Finding a target band gap among crystals of four elements

The task is to find, among 15 crystals of four elements, one with a band gap of 1.075 eV, to within 0.200 eV. Each candidate is calculated separately with r2SCAN+D3(BJ) in the unnamed code.

Earlier calculations give the formation energy for every candidate, as listed below.

| candidate | structure | formation energy (eV/atom) |
|---|---|---|
| H5C5N3O | P-1 | -0.1976 |
| YScGaN3 | P3m1 | -1.4285 |
| Sb4Te3Se2S | Cm | -0.2218 |
| AlInCu2S4 | P-3m1 | -0.6953 |
| Zn2SiGeP4 | I-4 | -0.3409 |
| LiH3CS3 | Pna2_1 | -0.3006 |
| LiCdAuSn | F-43m | -0.2728 |
| Th2SiGeO8 | I-4m2 | -3.3471 |
| Ba2LaSbO6 | Fm-3m | -2.9078 |
| AlGa2As2P | P3m1 | -0.5281 |
| Zn2AlAgSe4 | I-42m | -0.7611 |
| ZrTiSe3S3 | Pm | -1.2273 |
| In5AsP3N | Imm2 | -0.2280 |
| Ba2Sr2CaO5 | Cm | -2.9444 |
| Mg2AlAgS4 | I-42m | -1.3428 |

Earlier data on crystals of four elements show a tendency that helps here. Those with a higher formation energy mostly have a smaller band gap, and the next candidate is chosen accordingly.

The search starts with Ba2Sr2CaO5, which gives 2.869 eV. Because this is too high, we try YScGaN3, which has a higher formation energy (-1.4285 eV/atom), and obtain 1.165 eV. With this result the search is complete, and this is the crystal that was looked for.